Progress on finding the shear strain between [001] and [110] that gives SrSe (rock salt) the wanted band gap

We have been determining, by calculation with G0W0@PBEsol in VASP 6.6.1, which shear strain between [001] and [110] gives SrSe (rock salt) a band gap of 3.35 eV to within 0.01 eV. The structures used here were relaxed beforehand with PBEsol. The set of settings we were able to run comprises 0, +2.25, +4.5 and +6.75 % and nothing else.

The search opened with a run at 0 %, which gave 3.43 eV.

After the first run, made at an extreme of the range, came out too high, the direction of the search was fixed, and the following run at +4.5 % produced 3.31 eV.

From a linear estimate based on the last two runs we expected the target at about +3.0 %, so we ran at +2.25 %, the closest setting available, and obtained 3.37 eV.

The search ended without a setting that meets the tolerance. The target of 3.35 eV lies between the results for the neighbouring settings +2.25 % and +4.5 %, but neither comes close enough, and the nearer of the two is +2.25 % with 3.37 eV. A straight line between the two results reaches the target at about +3.0 %.

For reference, every run mentioned above is collected in the following table in the order it was carried out.

\begin{tabular}{lr}
\hline
strain (\%) & band gap (eV) \\
\hline
0 & 3.43 \\
4.5 & 3.31 \\
2.25 & 3.37 \\
\hline
\end{tabular}